The question addressed is which of 11 crystals that contain indium has a maximum zone-centre phonon frequency without LO shift of 632 cm⁻¹, within 10 cm⁻¹. The maximum zone-centre phonon frequency without LO shift is calculated one candidate at a time with PBEsol in VASP 6.6.1.

The following table lists the bulk modulus of the candidates, taken from earlier calculations.

| candidate | bulk modulus (GPa) |
|---|---|
| GaIn2Bi2P (I-4m2) | 45.49 |
| Al3InSb2As2 (Pmm2) | 58.25 |
| ScGaIn4N6 (C2/m) | 185.38 |
| YSc2InN4 (P4mm) | 182.27 |
| InAlSb2 (P-4m2) | 48.22 |
| LuInPd2 (Heusler) | 127.49 |
| ScInSe3 (P6_3/mmc) | 61.25 |
| YSc2InN4 (Pmm2) | 189.04 |
| InAgO2 (P6_3/mmc) | 123.63 |
| Al2GaInSb4 (Pmm2) | 50.54 |
| ScAlIn2N4 (P2/m) | 203.01 |

The selection is guided by a trend seen in earlier results for crystals that contain indium: where the bulk modulus is higher, the maximum zone-centre phonon frequency without LO shift is mostly higher as well. A first calculation was made for ScInSe3, giving 311 cm⁻¹. Since the result was too low, YSc2InN4 (P4mm) was chosen next for its higher bulk modulus of 182.27 GPa. A value of 605 cm⁻¹ was obtained. The linear estimate based on the last two results is a bulk modulus of about 193.38 GPa. Since YSc2InN4 (Pmm2), with 189.04 GPa, comes nearest among the remaining candidates, it was chosen, and 591 cm⁻¹ was found. Contrary to the rule of thumb, YSc2InN4 (Pmm2) gave a value further from the target, which shows that the bulk modulus does not decide the matter alone. The search was then continued. To bring the result up, a candidate with a higher bulk modulus is needed. The next calculation is for ScAlIn2N4, with a bulk modulus of 203.01 GPa, and gives 635 cm⁻¹. This is the crystal that was looked for, and no further candidates are examined. In total, four runs were required.